# Searching germanium-doped crystals for a chosen gap between filled and empty levels

One by one, 10 germanium-doped crystals are calculated with rev-vdW-DF2 in VASP, with the goal of finding a gap between filled and empty levels of 0.15 eV within 0.02 eV.

The distance to the site's neighbours of every candidate is already known from earlier calculations and is collected below.

```
candidate,crystal structure,defect,mean distance to neighbours (Å)
CrSiTe3,R-3,"Ge-doped, cell of 30 atoms",2.554
BiSb3Se6,R3m,"Ge-doped, cell of 30 atoms",2.849
BiSbTe2Se,R3m,"Ge-doped, cell of 35 atoms",2.968
AgBiSCl2,Cmcm,"Ge-doped, cell of 30 atoms",2.973
PbO,P4/nmm,"Ge-doped, cell of 32 atoms",2.074
BN,P-6m2,"Ge-doped, cell of 36 atoms",1.810
Sb2TeSe2,R-3m,"Ge-doped, cell of 35 atoms",2.932
Sb2S3,C2/m,"Ge-doped, cell of 30 atoms",2.418
BiIO,P4/nmm,"Ge-doped, cell of 24 atoms",2.012
HgSe,P3_221,"Ge-doped, cell of 24 atoms",2.580
```

Earlier results give a useful pointer here: among germanium-doped crystals, those with a larger distance to the site's neighbours tend, in most cases, to have a smaller gap between filled and empty levels.

1. The search starts with Ge-doped Sb2TeSe2, whose gap between filled and empty levels is found to be 0.00 eV.
2. That falls short of the target, which points to a smaller distance to the site's neighbours. The next candidate is Ge-doped BiSb3Se6 (2.849 Å), and it yields 0.00 eV.
3. As the value is too low, the next candidate should have a smaller distance to the site's neighbours. For Ge-doped HgSe, with 2.580 Å, the calculation gives 0.16 eV.

This crystal is therefore the one being looked for, and the search stops.